### A target lattice parameter c among crystals of space group C222 that contain germanium

This section searches 9 crystals of space group C222 that contain germanium for a lattice parameter c of 5.910 Å within 0.040 Å. Each candidate is calculated in turn with PBE in SIESTA 5.4.2. Each candidate comes with a known mean atomic mass, collected in the table below.

| candidate | mean atomic mass (u) |
|---|---|
| La3ScSi4Ge4 | 72.0 |
| ZrGe2O6 | 36.9 |
| Si2Ge3Pb | 80.2 |
| ZrHfGe2Se8 | 87.2 |
| Ti2GeO6 | 29.4 |
| LaSc3Si4Ge4 | 56.4 |
| Ta2NbGe6 | 99.0 |
| Hf2GeO6 | 58.4 |
| Si2GeO6 | 25.0 |

Earlier results establish a rule that holds for crystals of space group C222 that contain germanium: the mean atomic mass and the lattice parameter c mostly rise together. This rule steers the search.

We calculate LaSc3Si4Ge4 first and obtain 5.406 Å. The value falls short of the target, so we move to Si2Ge3Pb, whose mean atomic mass of 80.2 u is higher. It gives 5.932 Å. The result matches the target within the tolerance, which identifies this crystal as the one sought.